To identify which of 13 crystals that contain cadmium has a formation energy of -2.003 eV/atom within 0.060 eV/atom, we compute the formation energy of individual candidates sequentially with LDA in CP2K.

The volume per atom of each candidate, known from earlier calculations, is listed below.

| candidate | structure | volume per atom (Å³) |
|---|---|---|
| ZnCdSeS | R3m | 22.89 |
| CdSiP2 | P3m1 | 20.89 |
| Zn2Cd3O5 | I4/mmm | 11.57 |
| Y3AlCdS7 | P6_3 | 19.79 |
| Cd4TeSeS2 | P4mm | 22.18 |
| Na2CdCl2F2 | P4/mmm | 22.12 |
| Zn2CdHgSe2S2 | Pm | 23.03 |
| MgCdGe2O6 | R3 | 10.29 |
| MgCdSeS | Cm | 25.05 |
| Zn3CdS4 | P3m1 | 20.01 |
| Cd4Te3Se | Pm | 31.99 |
| Cd4SnTe2S3 | I4mm | 23.28 |
| Mg2Cd2Te2SeS | Pmm2 | 28.91 |

Within crystals that contain cadmium, a larger volume per atom has mostly been found together with a higher formation energy in previous results, and this observation informs which candidate is examined next.

We begin with Zn2Cd3O5, for which the formation energy comes out as -1.250 eV/atom. The value lies above the target. The next candidate, MgCdGe2O6, has a smaller volume per atom of 10.29 Å³ and gives -2.033 eV/atom. Its result meets the target of -2.003 eV/atom, so this is the crystal that was looked for.